Which of 12 films that contain antimony has a band gap of 1.25 eV, within 0.10 eV? The band gap is calculated for one candidate at a time with r2SCAN in the unnamed plane-wave code.

The mean nearest-neighbour distance of each candidate, known from earlier calculations, is listed below.

| candidate | crystal structure | film | mean nearest-neighbour distance (Å) |
|---|---|---|---|
| InPd6Sn2Sb3(100) | – | 8 Å, Sn at the surface | 2.69 |
| Li9Bi2Sb(001) | Immm | 21.0 Å | 2.80 |
| CaSb2O6(11-20) | P-31m | 10.6 Å | 1.99 |
| LaPd2Sb2(100) | P4/nmm | 7.0 Å | 2.76 |
| AlGaIn2Sb4(010) | Cm | 9.1 Å | 2.70 |
| KSbO3(10-11) | R-3 | 4.5 Å | 2.07 |
| AlGaSbP(11-20) | R3m | 8.3 Å | 2.42 |
| Cu2Sn2Sb(0001) | – | 13 Å, Sb at the surface | 2.66 |
| MgSb2O6(100) | P4_2/mnm | 9.4 Å | 1.96 |
| Ga4Sb2AsP(11-20) | – | 8 Å, P at the surface | 2.45 |
| PtSbAs(001) | P2_13 | 6.2 Å | 2.50 |
| Al2SbP(11-20) | P3m1 | 10.2 Å | 2.42 |

Earlier results for films that contain antimony show that those with a larger mean nearest-neighbour distance mostly have a smaller band gap, which guides the choice of candidates. The first candidate, MgSb2O6(100), gives a band gap of 2.41 eV. To lower the result, AlGaSbP(11-20), with a larger mean nearest-neighbour distance of 2.42 Å, is calculated next: 1.24 eV. The target is reached with AlGaSbP(11-20), at 1.24 eV, after two runs.